This section describes a search among 10 crystals of space group Cmmm for a mean nearest-neighbour distance of 2.64 Å (tolerance 0.02 Å). Candidates were calculated sequentially with r2SCAN in GPAW 26.7.0. The following table gives the known mean atomic mass for every candidate.

| candidate | mean atomic mass (u) |
|---|---|
| BiSbSeO2 | 88.3 |
| Al2W | 79.3 |
| ScInN2 | 46.9 |
| Ta3Nb | 158.9 |
| HfTaCo4Ge4 | 88.6 |
| CaCu2Pt3 | 125.4 |
| Ta3WS8 | 81.9 |
| ScTaO4 | 48.3 |
| Co3NiSi8 | 38.3 |
| Ti4CN3 | 30.7 |

The choice of the next candidate draws on earlier results for crystals of space group Cmmm, in which a higher mean atomic mass was mostly accompanied by a larger mean nearest-neighbour distance. The first candidate is Ta3WS8, for which the mean nearest-neighbour distance comes out at 2.40 Å. The result is under the target, so we moved to CaCu2Pt3, a crystal with a higher mean atomic mass (125.4 u). Its value is 2.65 Å. This is the crystal sought, identified after two runs.